The aim is to find which of 11 crystals with the antifluorite structure has a minimum direct gap of 2.40 eV, within 0.06 eV. The minimum direct gap is calculated for one candidate at a time with rSCAN in GPAW. The following table gives the volume per atom of every candidate. These values come from earlier calculations.

```
candidate  volume per atom (Å³)
Li2S                       15.5
K2Te                       45.5
Na2Te                      32.4
Rb2Se                      43.4
Li2Se                      18.0
Rb2Te                      52.2
Li2Te                      23.2
Rb2S                       39.0
Na2Se                      26.1
Mg2Ge                      21.6
Na2O                       13.9
```

Earlier results for crystals with the antifluorite structure show that those with a larger volume per atom mostly have a smaller minimum direct gap. This was used to guide the choice. The first candidate is Na2Se, with a minimum direct gap of 2.57 eV. The result is too high, so a crystal with a larger volume per atom is chosen next: Rb2S, with 39.0 Å³. It gives 2.68 eV. The value for Rb2S is further from the target than expected from its volume per atom, which shows that volume per atom is not all that counts. Because the result is too high, Rb2Se is calculated next, as its volume per atom of 43.4 Å³ is larger. It gives 2.43 eV. Since the result agrees with 2.40 eV, this crystal is the one that was looked for.